This search goes through 15 crystals that contain phosphorus, one at a time, until one shows an elastic constant C13 of -12 GPa within 1 GPa. Method: rev-vdW-DF2 in VASP 6.6.1.

The candidates, with mean nearest-neighbour distance as known from earlier calculations:

| candidate | structure | mean nearest-neighbour distance (Å) |
|---|---|---|
| InPO3 | R3m | 1.685 |
| GaBP2 | P-6m2 | 2.088 |
| B4PN3 | P-6m2 | 1.575 |
| AlP | P-6m2 | 2.301 |
| AgPO3 | R3m | 1.693 |
| Ag2PbPI | P3m1 | 2.680 |
| GaP | P-6m2 | 2.265 |
| LiPO3 | R3m | 1.562 |
| AlSnPS | P3m1 | 2.446 |
| AlSiPS | P3m1 | 2.301 |
| GaP | P6_3/mmc | 2.257 |
| AlGePS | P3m1 | 2.342 |
| BP | P6_3/mmc | 1.853 |
| BP | R3m | 1.854 |
| As3P | R-3m | 2.425 |

For crystals that contain phosphorus, earlier calculations found a higher elastic constant C13 mostly where the mean nearest-neighbour distance is larger. The next candidate is picked on that basis. The search begins with GaBP2, whose elastic constant C13 is 3 GPa. The value lies above the target. A smaller mean nearest-neighbour distance is called for, and AgPO3, at 1.693 Å, gives 8 GPa. Against the rule of thumb, AgPO3 moved the result away from the target. So the mean nearest-neighbour distance is not the only factor. Searching on. Since the value is too high, LiPO3 is tried next for its smaller mean nearest-neighbour distance of 1.562 Å. It gives -11 GPa. Close enough to -12 GPa, so this crystal is the one looked for.